Among 12 crystals of two elements, which one has a minimum direct gap of 1.6 eV (within 0.1 eV)? We compute candidates singly with r2SCAN+rVV10 in VASP 6.6.1. The structures come from a prior relaxation with r2SCAN+D3(BJ).

For each candidate, the mean atomic mass is already known:

\begin{tabular}{lr}
\hline
candidate & mean atomic mass (u) \\
\hline
InSe (R3m) & 97 \\
Se2C (Pbcn) & 57 \\
CS2 (Pbcn) & 25 \\
BiCl (C2/m) & 122 \\
As2Se3 (Pnma) & 77 \\
RuS2 (Pa-3) & 55 \\
InS (P6\_3/mmc) & 73 \\
MoS2 (P6\_3/mmc) & 53 \\
InSe (P-6m2) & 97 \\
WS2 (P6\_3/mmc) & 83 \\
Bi2Se3 (R-3m) & 131 \\
Sb2S3 (Pnma) & 68 \\
\hline
\end{tabular}

Among crystals of two elements, a higher mean atomic mass mostly goes with a smaller minimum direct gap, according to earlier results. This guides our choice of candidates. We start with As2Se3, which gives 1.0 eV. The value lies below the target, so the next candidate has a lower mean atomic mass: MoS2 at 53 u, giving 1.8 eV. A linear estimate from the last two results suggests a mean atomic mass of roughly 59 u. The closest remaining candidate is Se2C (57 u), which yields 2.4 eV. The result for Se2C moves away from the target, against the rule of thumb, so the mean atomic mass is not all that counts. The search continues. We need a higher mean atomic mass and take InS, with 73 u. It returns 1.3 eV. A straight line through the last two results places the target at a mean atomic mass of about 69 u. Among the remaining candidates, Sb2S3 comes nearest, with 68 u, and gives 1.6 eV. The result satisfies the target 1.6 eV, so the search ends here. It takes five runs.